Task: find the share of Mo replaced by W that gives HfMoCN (P3m1) a density of 11.399 g/cm³, within 0.200 g/cm³. The answer comes from MACE-MPA-0 calculations done in MACE. The search is limited to the settings 0, 33.3, 66.7 and 100 %, since runs are possible there and nowhere else.

A first run at 66.7 % gives 13.237 g/cm³. This is above the target, and one run cannot tell which way to move. A second run at 100 % gives 14.411 g/cm³. A linear estimate from the last two runs points to about 15 %. The closest setting on offer is 0 %. It gives 10.998 g/cm³. The target is enclosed by the runs at 0 % and 66.7 %. The next run, at 33.3 %, lies between them and gives 12.100 g/cm³. The target of 11.399 g/cm³ lies between the results for 0 % and 33.3 %, which are neighbouring settings. Neither result is within the tolerance. The closer one is 0 %, with 10.998 g/cm³. A straight line between the two results reaches the target at about 12 %.